Our goal here is a density of 2.89 g/cm³ for Al (fcc), within 0.01 g/cm³. We vary the pressure and calculate each setting with rSCAN in GPAW 26.7.0. We can only run calculations at 0, 3, 6 and 9 GPa, so those are the settings we have to work with.

Our first try is at 0 GPa, and it comes out at 2.80 g/cm³. Right now we are too low. Here the physics helps: pressure raises the density. That points us to 6 GPa, which gives 2.97 g/cm³. A straight line through our last two results says about 3.2 GPa. We pick 3 GPa, the setting nearest to it, and get 2.89 g/cm³. We are within the tolerance now, so we can stop. In total it takes three runs.